# Finding the pressure that gives Ir (hcp) the wanted volume per atom

For Ir (hcp), we look for the pressure at which the volume per atom comes to 13.428 Å³, allowing 0.030 Å³ either way. We use LDA in VASP for each calculation. One practical point before we go on: calculations can be done only at 0, 5, 10, 15 and 20 GPa.

The calculation at 10 GPa comes first and gives 13.716 Å³. Our result is too high, so we need to move the setting. We know that pressure lowers the volume per atom. That points us to 15 GPa, which gives 13.568 Å³.

A straight line through the last two runs reaches the target at about 19.7 GPa. The nearest setting available is 20 GPa, and it gives 13.429 Å³. This result is within the tolerance, and we are done after three runs.

The table below lists every run described above, in the order in which it was made.

| pressure (GPa) | volume per atom (Å³) |
|---|---|
| 10 | 13.716 |
| 15 | 13.568 |
| 20 | 13.429 |